The question is at which biaxial strain in the (0001) plane the density of Ge3Bi2Te6 (R3m) reaches 6.78 g/cm³, within 0.01 g/cm³. I answered it with rev-vdW-DF2 calculations in VASP 6.6.1. Runs are restricted to the following settings: -1.6, -0.8, 0, +0.8 and +1.6 %.

The first run, at −0.8 %, gives 6.94 g/cm³. So far the value is too high. The next setting follows from the fact that stretching a crystal usually lowers its density, which points to +0.8 %. Its result is 6.84 g/cm³. Drawing a straight line through the last two results gives roughly +1.76 %. The next run is at +1.6 %, the nearest available setting, and gives 6.79 g/cm³. That result is within the tolerance of the target, which ends the search.